Searching crystals of space group Ama2 for the desired formation energy

The aim here is to find which of 11 crystals of space group Ama2 has a formation energy of −0.56 eV/atom within 0.08 eV/atom, calculating the formation energy with SevenNet-0+D3(BJ) in SevenNet for one candidate at a time. The table below lists the volume per atom of each candidate, as known from earlier calculations.

```
candidate,volume per atom (Å³)
La2YNbO7,14.3
Al2PbO4,14.3
BaMgSe2O7,13.4
In2CuAgS4,22.6
BaMgTe2O7,14.3
Al2SnO4,14.1
BaMgS2O7,12.6
ZnIn2Se4,26.8
InAgS2,24.4
Be2SiSnN4,9.6
GaCuS2,18.4
```

For crystals of space group Ama2, previous results indicate that the formation energy is mostly higher when the volume per atom is larger, and the search made use of this.

Starting with La2YNbO7, the calculation yields −3.38 eV/atom. The value is too low, which points to a crystal with a larger volume per atom, and ZnIn2Se4, whose volume per atom is 26.8 Å³, yields −0.57 eV/atom. This is the crystal that was sought, and the search ends here.